In this example we ask at which biaxial strain in the (001) plane the density of Y2Fe5Ni5 (Amm2) reaches 7.014 g/cm³, within 0.010 g/cm³. We answer the question with calculations using MACE-MPA-0 in MACE. It should be kept in mind that runs are possible at 0, +1, +2 and +3 % and at no other settings.

The first run, at 0 %, gives 7.239 g/cm³.

The current value is too high. From physics we expect the following: stretching a crystal usually lowers its density. Following this, we continue with +1 % and obtain 7.163 g/cm³.

A straight line through the last two results reaches the target at about +3.0 %. The nearest available setting is +3 %, which gives 7.010 g/cm³.

This lies within the tolerance, and we stop the search at this point.